## SiGe (P-3m1): reaching a target in-plane stress by varying the biaxial strain in the (0001) plane

Which biaxial strain in the (0001) plane gives SiGe (P-3m1) an in-plane stress of 1.887 GPa? A result within 0.400 GPa counts as a hit. Runs are made with PET-OMat-S in UPET 0.3.1. Only a fixed set of settings is available. These are -2.4, -1.2, +1.2 and +2.4 %.

The first setting tried is -1.2 %. It yields -2.154 GPa. The result so far is too low. We know that more stretching needs more tensile stress. So the next run uses +2.4 %. It gives 3.925 GPa. Draw a straight line through the last two results. It meets the target near +1.2 %. The closest setting we can use is +1.2 %, which gives 2.069 GPa. The result agrees with 1.887 GPa within the tolerance. The search ends after three runs.